## Crystals that contain sodium and the search for a wanted band gap

Using PBE in VASP 6.6.1, we calculate the band gap of 12 crystals that contain sodium one after the other until one reaches 1.542 eV within 0.200 eV. All structures enter these calculations after a prior relaxation with LDA. Each candidate comes with a known mean atomic mass, listed here.

| candidate | mean atomic mass (u) |
|---|---|
| NaTaS2O (P4/mmm) | 56.8 |
| Na2TaNbO6 (P4/mmm) | 41.6 |
| NaF (rock salt) | 21.0 |
| Na3FeO4 (Pmn2_1) | 23.6 |
| NaCNO (R3m) | 16.3 |
| Na2Li2TaNb3O12 (R3) | 35.6 |
| Na2Li2Ta3NbO12 (R3) | 44.4 |
| NaAlSeS (R3m) | 40.3 |
| NaLiTaNbO6 (R3) | 40.0 |
| NaTaO3 (cubic perovskite) | 50.4 |
| NaTaS3 (cubic perovskite) | 60.0 |
| Na2S (antifluorite) | 26.0 |

The choice of the next candidate follows a trend seen in earlier results for crystals that contain sodium: a higher mean atomic mass mostly comes with a smaller band gap.

For Na2Li2TaNb3O12, our first candidate, the calculation yields 3.233 eV.

We are above the target and move to NaTaO3, whose mean atomic mass of 50.4 u is higher. This gives 2.404 eV.

Too high a value calls for a higher mean atomic mass. With 56.8 u, NaTaS2O fits, and its calculation yields 0.000 eV.

This search does not reach its target of 1.542 eV. After three runs, the results and the guiding rule confine the mean atomic mass of the wanted crystal to values between 50.4 u and 56.8 u, a range that no untried candidate occupies. The value nearest to it is 2.404 eV, obtained for NaTaO3.